Which of the crystals that contain zinc has the wanted density

Among 9 crystals that contain zinc, one with a density of 4.389 g/cm³ is sought, within 0.100 g/cm³. The density comes from PBEsol runs in VASP, one candidate after the other.

For every candidate the mean atomic mass is known in advance:

| candidate | structure | mean atomic mass (u) |
|---|---|---|
| Mg3ZnC4N8 | R-3m | 19 |
| Zn4SnS5 | R-3m | 54 |
| CaZn2N2 | P-3m1 | 40 |
| ZnAl2SnN4 | Pm | 37 |
| Mg3ZnO4 | Cmmm | 25 |
| ZnIn | CsCl type | 90 |
| ZnAgSb | half-Heusler | 98 |
| Zn2Pb3Se2S3 | R3m | 101 |
| Zn2SiSnP4 | I-4 | 50 |

Earlier results for crystals that contain zinc show that those with a higher mean atomic mass mostly have a higher density. This guides the choice of candidate. Starting with ZnAl2SnN4 gives 5.122 g/cm³. The last result is too high. A lower mean atomic mass points to Mg3ZnC4N8 (19 u), which gives 2.884 g/cm³. The last two results, joined by a straight line, reach the target at a mean atomic mass of about 31 u. Of those left, Mg3ZnO4 (25 u) is closest. It gives 4.450 g/cm³. The result lies within the tolerance, so this is the crystal being sought.